Matching a target minimum direct gap across crystals that contain germanium

This search asks which of 11 crystals that contain germanium has a minimum direct gap of 5.698 eV, within 0.200 eV. We calculate the minimum direct gap with GLLB-SC in GPAW, one candidate at a time. We take the crystal structures from relaxations carried out with LDA.

We already know the mean atomic mass of every candidate, as the following table shows.

| candidate | mean atomic mass (u) |
|---|---|
| ZnAg2GeS4 (I-4) | 60.25 |
| ZnGeAs2 (I-42d) | 71.96 |
| GeSnTe2 (Cm) | 111.63 |
| GeO2 (Fd-3m) | 34.88 |
| SiGe (R-3m) | 50.36 |
| SiGeO4 (Pmn2_1) | 27.45 |
| HfPtGe (half-Heusler) | 148.73 |
| Si5GeN8 (Pm) | 23.22 |
| SiGe (P3m1) | 50.36 |
| Si2GeO6 (C222) | 24.98 |
| Si3GeO8 (C2/m) | 23.74 |

For crystals that contain germanium, earlier results link a higher mean atomic mass to a smaller minimum direct gap in most cases, and the choice of the next candidate follows this trend. The first candidate is Si3GeO8, with a minimum direct gap of 6.727 eV. Too high, so we choose GeO2, whose mean atomic mass is higher at 34.88 u. Its result is 5.834 eV. The result falls within the tolerance of the target, so this crystal is the one sought, found after two runs.